Search for a target band gap among crystals that contain zinc

This section searches 16 crystals that contain zinc for one whose band gap is 1.437 eV, within 0.100 eV. Each candidate is calculated separately with WC in FLEUR. These calculations used structures relaxed in advance with PBEsol. The table below lists each candidate together with its mean atomic mass, which is already known.

```
candidate	structure	mean atomic mass (u)
ZnAl3Rh4	Im-3m	69.75
MgZn2	cubic Laves	51.69
MgZnSe2	P-4m2	61.91
InGaZnO4	R3m	44.85
ZnSe	NiAs type	72.18
Zn3GaNi3Sb	Amm2	70.46
Mg3ZnO4	Pm-3m	25.29
ZnBeS2	P-4m2	34.63
Mg2ZnO3	I4/mmm	27.00
SrZn2As2	P-3m1	73.64
Na2ZnSnO4	P1	36.76
Mn3ZnGe2	P6/mmm	62.58
ZnCu3Pd2	P-3m1	78.14
NbZn2	cubic Laves	74.56
ZnCdSe2	Pmc2_1	83.93
TiZnO3	R-3	32.25
```

The choice was guided by a trend found in earlier results for crystals that contain zinc: where the mean atomic mass is higher, the band gap is mostly smaller. Mg2ZnO3 is calculated first and gives 2.379 eV. This result is too high, so a crystal with a higher mean atomic mass is taken next: InGaZnO4, with 44.85 u. It gives 1.164 eV. A straight line through the last two results puts the target at a mean atomic mass of about 40.84 u. Of the remaining candidates, Na2ZnSnO4 comes nearest, with 36.76 u, and gives 1.422 eV. As the result lies within the tolerance, the search ended with this crystal.